# Search among crystals that contain aluminium for a given band gap

Which of 12 crystals that contain aluminium has a band gap of 1.0 eV, within 0.2 eV? We calculate the band gap for one candidate at a time with HSE06@PBE in GPAW. Structure relaxation was done with PBE prior to the calculations listed here.

The mean atomic mass is already known for each candidate:

| candidate | structure | mean atomic mass (u) |
|---|---|---|
| AlH3 | R-3c | 7.5 |
| Al2CS | R3m | 24.5 |
| LiAlO2 | R3m | 16.5 |
| AlGaO3 | R32 | 28.9 |
| LiAlO2 | P6_3/mmc | 16.5 |
| Al6AsP5 | R3 | 32.6 |
| BaAl2SnO6 | R32 | 40.6 |
| Al2Ga3SbAs3P | Cm | 64.1 |
| Al3Ga3As4P2 | P-4m2 | 54.3 |
| LuAlSi2O7 | C2/m | 33.6 |
| AlHO2 | Pmn2_1 | 15.0 |
| RbAlSiO4 | P6_3 | 29.2 |

In earlier results for crystals that contain aluminium, the mean atomic mass and the band gap mostly move in opposite directions. A higher mean atomic mass points to a smaller band gap. This guides the search. We start with LiAlO2 (R3m). It gives 7.1 eV. Above the target, so we move to a higher mean atomic mass. Al3Ga3As4P2 has 54.3 u and gives 1.9 eV. Linear estimate: a mean atomic mass of about 60.8 u. Nearest remaining candidate: Al2Ga3SbAs3P (64.1 u). Result: 1.1 eV. The search is complete. This is the crystal it was looking for.